The task is to locate the share of Ni replaced by Al at which BaNiO2 (Cmcm) reaches a lattice parameter a of 5.758 Å, with a tolerance of 0.004 Å. Calculations were done with HSE06 in the unnamed code. Only the following settings can be checked: 0, 6.25, 12.5 and 25 %.

First, at 25 %: 5.818 Å. Too high at the extreme setting means every candidate left lies on one side of it. The next run uses 12.5 % and returns 5.780 Å.

From the last two points, a linear estimate places the target at about 5.3 %. The run at 6.25 %, the closest setting, returns 5.771 Å. Right direction, but short of the target. Going on to 0 % gives 5.751 Å. The search ends without a match. The target of 5.758 Å lies between the results for 0 % and 6.25 %, two neighbouring settings, but neither is within tolerance. The closest is 0 %, with 5.751 Å. A straight line between the two results reaches the target at about 2.2 %.

Each run discussed so far appears in the following table, listed in the order it was made.

| share replaced (%) | a (Å) |
|---|---|
| 25 | 5.818 |
| 12.5 | 5.780 |
| 6.25 | 5.771 |
| 0 | 5.751 |